At what biaxial strain in the (11-20) plane does the minimum direct gap of MgGeO3 (R32) come to 3.95 eV, within 0.02 eV? Calculations with r2SCAN in VASP answer this. The available settings are limited to -1.6, -0.8, 0, +0.8 and +1.6 %.

Starting at 0 %, the result is 3.88 eV.

Since the value is too low and one run shows no direction, we add a run at +0.8 %. It comes out at 3.74 eV.

That moved away from the target. The next run is on the other side, at -1.6 %, and gives 4.03 eV.

The last two runs, joined by a straight line, put the target at roughly -0.94 %. At -0.8 %, the closest setting to that, the result is 3.96 eV.

That is within the tolerance, so the search ends here.